This search looked for a crystal among 8 sheets that contain bismuth whose effective electron mass came to 0.11 mₑ within 0.02 mₑ, calculating each candidate in turn with PBEsol in Quantum ESPRESSO 7.5.

The following table gives the band gap of the candidates, as found in earlier calculations.

<table>
<tr><th>candidate</th><th>band gap (eV)</th></tr>
<tr><td>NaBiCl4</td><td>2.785</td></tr>
<tr><td>GeSnBi4Te8</td><td>0.600</td></tr>
<tr><td>LiBiBr4</td><td>2.451</td></tr>
<tr><td>BiSBr</td><td>1.649</td></tr>
<tr><td>GeSnBi4Se8</td><td>0.400</td></tr>
<tr><td>GeSnBi4S8</td><td>0.535</td></tr>
<tr><td>HgBiSe2S</td><td>0.687</td></tr>
<tr><td>LiBiCl4</td><td>2.820</td></tr>
</table>

In earlier results for sheets that contain bismuth, those with a larger band gap had mostly shown a larger effective electron mass. The candidates were selected on this basis.

The first candidate, LiBiCl4, gave an effective electron mass of 0.50 mₑ.

The result exceeded the target, and GeSnBi4Te8, whose band gap was 0.600 eV, was chosen for its smaller band gap. It gave 0.10 mₑ.

With this result, the crystal that had been sought was found after two runs.